Using LDA in VASP 6.6.1, we calculate the elastic constant C11 of 15 crystals of three elements one at a time until one comes to 305 GPa, within 20 GPa. From earlier calculations, the candidates have these values of mean nearest-neighbour distance:

| candidate | mean nearest-neighbour distance (Å) |
|---|---|
| LiAlAu2 (Heusler) | 2.666 |
| ScTiN2 (P4/mmm) | 2.146 |
| AlCuAg (half-Heusler) | 2.499 |
| PbZrO3 (cubic perovskite) | 2.227 |
| Mg3ZnSe4 (P3m1) | 2.494 |
| B6Sb5P (P3m1) | 2.169 |
| Mn2AuPd (Heusler) | 2.658 |
| LiBiF4 (R-3m) | 2.150 |
| LiAlTe2 (R-3m) | 2.816 |
| ZrHfN2 (P4/mmm) | 2.248 |
| Ca2AsI (R-3m) | 2.960 |
| ScGa2N3 (P3m1) | 1.961 |
| CaZrO3 (P3m1) | 2.123 |
| LiIr2Si (Heusler) | 2.486 |
| YGa3N4 (Pm-3m) | 2.210 |

Among crystals of three elements, a larger mean nearest-neighbour distance has mostly gone together with a lower elastic constant C11 in earlier results, and we use this to choose.

The search begins with B6Sb5P, which gives 248 GPa. That is too low, so next we take a crystal with a smaller mean nearest-neighbour distance: CaZrO3, whose mean nearest-neighbour distance is 2.123 Å. It gives 266 GPa. Too low. The next candidate, ScGa2N3, has a smaller mean nearest-neighbour distance (1.961 Å) and gives 308 GPa. This result is within the tolerance of the target value, so the search stops, having needed three runs.